Exercise: which of 10 crystals that contain aluminium has a minimum direct gap of 3.93 eV, within 0.10 eV? The minimum direct gap is calculated with r2SCAN+D3(BJ) in GPAW 26.7.0, one candidate at a time. Before these calculations, the structures had been relaxed with r2SCAN. For every candidate we already know the mean atomic mass. The table gives it.

| candidate | structure | mean atomic mass (u) |
|---|---|---|
| Al5Ga3N8 | Pm | 29 |
| AlSb | zinc blende | 74 |
| AlGa2Sb3 | P3m1 | 89 |
| Al3AsP2 | Cm | 36 |
| Al2Ga3InN6 | R3 | 38 |
| Al5Ga3N8 | P1 | 29 |
| AlAs | P4_2/mnm | 51 |
| Al2Ga4As3P3 | P3m1 | 54 |
| AlGaIn2P4 | Cm | 56 |
| AlIn2As3 | I-4m2 | 80 |

Among crystals that contain aluminium, a higher mean atomic mass mostly goes with a smaller minimum direct gap. This is known from earlier results, and it guides our choice. Start with AlSb. Its minimum direct gap is 2.02 eV. The value falls short of the target. Next is Al2Ga3InN6, with a lower mean atomic mass, namely 38 u. The calculation gives 2.52 eV. Too low. We move to a lower mean atomic mass and choose Al5Ga3N8 (Pm) (29 u). This gives 3.91 eV. The search ends here, since this crystal is the one we looked for.